The task is to find which of 14 crystals that contain fluorine has a band gap of 10.20 eV, within 0.30 eV. The band gap is calculated for one candidate at a time with HSE06@PBE in GPAW. All calculations used geometries relaxed beforehand with PBEsol.

Candidates and their known mean atomic masses:

| candidate | structure | mean atomic mass (u) |
|---|---|---|
| CsAgF2 | P4/mmm | 69.7 |
| Rb2PtF6 | P-3m1 | 53.3 |
| RbAgB2F8 | Amm2 | 30.6 |
| Sr2ClF3 | Pn-3m | 44.6 |
| SrCaF4 | R-3m | 33.9 |
| AlAg2F5 | P4/mmm | 42.2 |
| Li6MgF8 | Fm-3m | 14.5 |
| Na2YSe2F | Cmmm | 52.0 |
| CsAlF4 | P4/mmm | 39.3 |
| AgAsF4 | Pmn2_1 | 43.1 |
| Tl2SiF6 | Fm-3m | 61.2 |
| AlF3 | R-3c | 21.0 |
| CsNaGeF6 | F-43m | 38.1 |
| Cs2SnF6 | P-3m1 | 55.4 |

In earlier results for crystals that contain fluorine, mean atomic mass and band gap mostly change in opposite directions. Candidates are chosen accordingly.

The first candidate is RbAgB2F8. Its band gap comes out as 5.89 eV. The result falls short of the target. The next candidate has a lower mean atomic mass: Li6MgF8 (14.5 u), which gives 10.73 eV. A linear estimate from the last two results gives a mean atomic mass of roughly 16.3 u. The closest remaining candidate is AlF3 (21.0 u), with a result of 10.19 eV. This crystal is the one sought, and the search ends.